For In2AsP (Cm), I look for the share of In replaced by Ga at which the lattice parameter b comes to 3.96 Å, within 0.02 Å, using PET-OMAD-S in UPET. The available runs cover 0, 16.7, 66.7, 83.3 and 100 %, with nothing in between.

At 16.7 %, the first run comes out at 4.17 Å.
That is too high, and one run does not tell me which way to go, so I make a second run at 83.3 %. It gives 3.96 Å.
This lies within the tolerance, so I stop the search.